The task is to find the biaxial strain in the (001) plane that gives ScAl (CsCl type) a volume per atom of 19.092 Å³, to within 0.005 Å³. The volume per atom is calculated with optB88-vdW in CP2K. Calculations can be run only at the settings -1.5, -1, -0.5 and 0 %.

Starting at 0 %, we obtain 19.185 Å³. At this stage the value is too high. Because stretching a crystal usually gives it more volume, the search moves to −1 %. The result is 19.118 Å³. By a linear estimate, the target lies at about −1.39 %. The closest setting we can use is −1.5 %, which gives 19.092 Å³. The result falls within the tolerance around the target. The search is complete after three runs.